**Finding the share of Al replaced by Ga that gives LuAlO3 (R32) the band gap we want**

For LuAlO3 (R32), we look for the share of Al replaced by Ga that brings the band gap to 3.47 eV, within 0.07 eV. Each run uses PBE in VASP 6.6.1. The runs are limited to 0, 25, 50, 75 and 100 %, and nothing in between.

We start at 0 % and get 4.37 eV. Starting at an end of the range, we get a value that is too high. That leaves one direction to search in. 50 % comes next and gives 3.51 eV. That is within the tolerance, so we stop here after two runs.